Target: a band gap of 0.51 eV, within 0.10 eV, among 12 crystals that contain zinc. Candidates are calculated sequentially with LDA in VASP 6.6.1. All structures were first relaxed with PBEsol and then used unchanged in the calculations.

Each candidate's mean atomic mass has already been determined and is shown in the following table.

| candidate | structure | mean atomic mass (u) |
|---|---|---|
| MgZnSi2O6 | I222 | 24.2 |
| Zn3HgTe4 | Cm | 113.4 |
| MgZnSiO4 | I2_12_12_1 | 26.0 |
| Zn2GeSnAs4 | I-4 | 77.7 |
| Zn2CdSn | F-43m | 90.5 |
| ZnCd3SeS3 | Imm2 | 72.2 |
| ZnSi2GeO7 | C2 | 27.8 |
| ZnSe | zinc blende | 72.2 |
| Zn2SeS | P3m1 | 60.4 |
| Ti3Zn2O8 | R-3m | 31.0 |
| ZnCd3Se4 | P3m1 | 89.8 |
| ZnSiO3 | Ibam | 28.3 |

The search draws on a trend seen in earlier results for crystals that contain zinc, where a higher mean atomic mass mostly comes with a smaller band gap. We begin with MgZnSiO4, which gives 3.40 eV. As the value exceeds the target, a crystal with a higher mean atomic mass is chosen next. This is ZnCd3Se4, at 89.8 u, and the result is 0.45 eV. That matches the target within the tolerance, and the search stops.